Which of 9 crystals of four elements has an electronic permittivity of 4.70, within 0.10? The electronic permittivity is calculated for one candidate at a time with LDA in VASP 6.6.1. The structures used here are those obtained from an earlier relaxation with PBEsol.

Earlier calculations provide the band gap for every candidate, as given in the following table.

| candidate | band gap (eV) |
|---|---|
| Lu2MgHfO6 (R3) | 4.466 |
| MgSc2HfO6 (R3) | 4.492 |
| ZrTiPb2O6 (Pmm2) | 2.215 |
| Li2TaNbO6 (Amm2) | 3.336 |
| LaYSc2O6 (I-42m) | 3.216 |
| AlIn2B3N6 (P31m) | 2.021 |
| ScGaInN3 (P3m1) | 1.484 |
| CsKPdF6 (F-43m) | 2.166 |
| ScGaIn2O6 (R3) | 2.420 |

Earlier results for crystals of four elements show that those with a larger band gap mostly have a lower electronic permittivity. This relation guides the choice of the next candidate.

1. The first result, for Lu2MgHfO6, is 4.20.
2. The value lies below the target. Moving to a smaller band gap, the next choice is Li2TaNbO6 (band gap: 3.336 eV), with the result 3.38.
3. The result for Li2TaNbO6 moved away from the target, contrary to the rule of thumb, so band gap is not all that matters. The search continues. Since the value falls short of the target, the next candidate has a smaller band gap. This is ScGaIn2O6 (2.420 eV), which yields 4.74.

This is the crystal that was sought, and the search ends here.